**Finding the biaxial strain in the (0001) plane that gives CaPb2I6 (P3m1) its wanted minimum direct gap**

The aim is to find the biaxial strain in the (0001) plane at which CaPb2I6 (P3m1) attains a minimum direct gap of 2.16 eV, to within 0.01 eV. Calculations with LDA in GPAW provide the answer. Before these calculations, the crystal structures had been relaxed with PBE+D3(BJ). We restrict the runs to -0.75, 0, +0.75 and +1.5 %, and no intermediate settings are computed.

Starting at 0 %, we find 2.19 eV.
We need a second point to find the direction, as the result is too high. At +0.75 %, the calculation yields 2.16 eV.
This is within the tolerance of the target value, so the search ends.